The study seeks the strain along [010] under uniaxial stress at which TaMo5 (P2/m) has a mean nearest-neighbour distance of 2.663 Å, within 0.003 Å. We run SevenNet-l3i5 in SevenNet to find it. Runs are available at -1.5, 0, +1.5 and +3 % and at no other setting.

Our first run uses 0 % and returns 2.690 Å. The value lies above the target. With only one run, the direction is unclear, so a second run at +3 % follows and gives 2.656 Å.

The target lies between the results at 0 % and +3 %, so we run at +1.5 %, between them. It gives 2.673 Å. Settings +1.5 % and +3 % are neighbours, and their results enclose the target of 2.663 Å. Neither result lies within the tolerance, so the search stops without a match. The nearest result belongs to +3 % (2.656 Å), and a straight line between the two reaches 2.663 Å at roughly +2.4 %.